Which pressure brings the lattice parameter a of CoW5 (Cmmm) to 3.156 Å, give or take 0.001 Å? Runs with PBEsol in VASP settle it. The available runs cover 0, 2.5, 5 and 7.5 GPa and nothing in between.

At 0 GPa, the first calculation yields 3.165 Å. The value so far is too high. Since pressure usually shortens the lattice parameters, the next setting to try is 2.5 GPa, which gives 3.158 Å. The value moved toward the target without reaching it. Going further on, to 5 GPa, gives 3.152 Å. None of the settings works. The target of 3.156 Å lies between the values from 2.5 GPa and 5 GPa, adjacent settings that both fall outside the tolerance. Of these, 2.5 GPa is closer, with 3.158 Å. Interpolating linearly, the target corresponds to about 3.3 GPa.